Target: a density of states near the Fermi level of 1.455 states/eV per atom, within 0.040 states/eV per atom. Candidates: 8 films that contain titanium. Each is calculated with r2SCAN in the unnamed plane-wave code, one at a time. For each candidate, the mean nearest-neighbour distance from earlier calculations is shown in the table.

```
candidate      crystal structure                    film  mean nearest-neighbour distance (Å)
TiVSi4(010)                 Amm2                   6.9 Å                                 2.44
Ti2SiGe(010)                C2/m                   5.4 Å                                 2.63
TiNbMo2(010)                Imm2                   6.7 Å                                 2.64
TiNb2Mo3(110)             P4/mmm                   4.5 Å                                 2.60
Ti3Au(111)            Cu3Au type                   9.3 Å                                 2.83
TiNbSiGe(010)                 Cm                   3.6 Å                                 2.54
Ti2FeRu(110)                   –  8 Å, Ru at the surface                                 2.53
TiRuO4(010)                 Cmmm                  13.2 Å                                 1.91
```

In earlier results for films that contain titanium, mean nearest-neighbour distance and density of states near the Fermi level mostly rise together. We pick candidates with this in mind.

A first calculation on TiNb2Mo3(110) gives 1.357 states/eV per atom.

The value is below the target, so we pick a larger mean nearest-neighbour distance. TiNbMo2(010) has 2.64 Å and gives 1.236 states/eV per atom.

Contrary to the rule of thumb, the result for TiNbMo2(010) moved away from the target. The mean nearest-neighbour distance is not the only factor here. We go on. To bring the value up, a crystal with a larger mean nearest-neighbour distance is chosen. This is Ti3Au(111) (2.83 Å), which gives 1.442 states/eV per atom.

That is within the tolerance, so this crystal is the one sought. The search took three runs.